Selecting from films with (0001) faces by surface energy

Which of 11 films with (0001) faces has a surface energy of 1.73 J/m², within 0.08 J/m²? The surface energy is calculated for one candidate at a time with PET-OMAD-S in UPET 0.3.1. For each candidate, earlier calculations provide the mean nearest-neighbour distance:

```
candidate    crystal structure    film  mean nearest-neighbour distance (Å)
Pb(0001)                   hcp  14.6 Å                                 3.41
Sn3N4(0001)             P6_3/m   5.2 Å                                 2.00
Ag(0001)                   hcp   7.1 Å                                 2.85
In2S3(0001)               R-3c   8.9 Å                                 2.57
Ge3N4(0001)             P6_3/m   7.8 Å                                 1.79
MoSi2(0001)             P6_222   6.6 Å                                 2.53
Mn3Ir(0001)           P6_3/mmc   8.0 Å                                 2.35
Rb3Sb(0001)           P6_3/mmc  16.7 Å                                 3.67
HfPd3(0001)           P6_3/mmc  20.9 Å                                 2.74
GeO2(0001)              P3_121   7.6 Å                                 1.76
Li3Ag(0001)           P6_3/mmc  11.6 Å                                 2.74
```

Earlier results for films with (0001) faces show that those with a larger mean nearest-neighbour distance mostly have a lower surface energy. This guides the choice of candidates.

Starting with Li3Ag(0001), the calculation gives 0.60 J/m². Too low. Moving to a smaller mean nearest-neighbour distance, the next choice is Sn3N4(0001) (2.00 Å), which yields 1.70 J/m². With this crystal found, the search is complete after two runs.